This section seeks the biaxial strain in the (0001) plane for which ZnSe (wurtzite) attains a band gap of 0.840 eV, allowing a deviation of 0.005 eV. The band gap is calculated with PBEsol+SOC using GPAW. Structural relaxation had been carried out beforehand with PBE, and the resulting structures were used without further change. Runs were possible at -1, 0, +1 and +2 % only, and the discussion below is confined to these settings.

A first run is made at 0 %, yielding 0.940 eV. This value is above the target, and a single run does not reveal in which direction the setting should change. A second calculation is therefore made at -1 %, giving 0.951 eV. Since the change went the wrong way, the setting is moved to the opposite side, to +1 %. The result there is 0.917 eV. Since the direction was correct but the step too small, the search proceeds further, to +2 %, where the value is 0.843 eV. With 0.843 eV at +2 %, the target of 0.840 eV is met, and the search ends after four runs.